This brief seeks the thickness of a film with (010) faces that brings the electron affinity of Ge2TeS (Cm) to 4.08 eV within 0.01 eV, using HSE03 in VASP 6.6.1. All structures were relaxed with PBEsol before these calculations. No settings other than 6, 9.9, 13.9 and 17.9 Å are available for calculation.

Starting at 6 Å gives 4.11 eV. Too high at the first, end-of-range setting. That leaves settings on one side only. The next, 9.9 Å, gives 4.08 eV. The run at 9.9 Å gives 4.08 eV, which meets the target of 4.08 eV.